The following runs, performed with PBE in VASP 6.6.1, seek the biaxial strain in the (0001) plane that brings the mean nearest-neighbour distance of AlIn5N6 (R3) to 2.0310 Å, with a tolerance of 0.0020 Å. Calculations are available only at the following settings: -3.6, -2.4, -1.2 and 0 %.

A first calculation at 0 % returns 2.0612 Å.

So far the result is too high. It is known that stretching a crystal usually moves its atoms apart. The search therefore moves to -1.2 %, which yields 2.0509 Å.

The straight line defined by the last two runs meets the target at approximately -3.5 %. The next run is therefore made at -3.6 %, the nearest available setting, giving 2.0311 Å.

This value meets the target of 2.0310 Å within the tolerance, which concludes the search.